At which strain along [111] under uniaxial stress does the mean nearest-neighbour distance of Al2Au (antifluorite) equal 2.6083 Å, within 0.0007 Å? LAK calculations in VASP 6.6.1 are used to answer this. Runs are available at -1, -0.5, 0, +0.5 and +1 % and at no intermediate or further settings.

At +0.5 %, the first calculation gives 2.6153 Å. The result so far is too high. Since stretching a crystal usually moves its atoms apart, the next run used 0 %, which gave 2.6147 Å. Since the value moved toward the target but did not reach it, the next run is at -0.5 %, further in the same direction. It gives 2.6082 Å. With 2.6082 Å at -0.5 %, the target is met after three runs. Interpolated between the calculated points, the setting for exactly 2.6083 Å is about -0.492 %.